**Finding the biaxial strain in the (001) plane that gives Al2NiCu (P2/m) the wanted Fermi velocity**

Which biaxial strain in the (001) plane gives Al2NiCu (P2/m) a Fermi velocity of 7.01 ×10⁵ m/s, within 0.01 ×10⁵ m/s? Calculations with r2SCAN in VASP settle this. The crystal structures used here are relaxed beforehand with PBEsol. Only -1, -0.5, 0, +0.5 and +1 % are available as settings for the runs.

We start at 0 % and get 7.11 ×10⁵ m/s.

The value is too high. With only one run we cannot tell the direction, so a second run at -1 % follows and gives 7.18 ×10⁵ m/s.

A straight line through the last two points meets the target at roughly +1.43 %. At +1 %, the nearest setting, we get 7.01 ×10⁵ m/s.

The result falls within the tolerance, and we stop after three runs.

All runs from this page appear in the following table in the order in which they were made.

```
strain (%)  mean Fermi velocity (×10⁵ m/s)
0                                     7.11
-1                                    7.18
1                                     7.01
```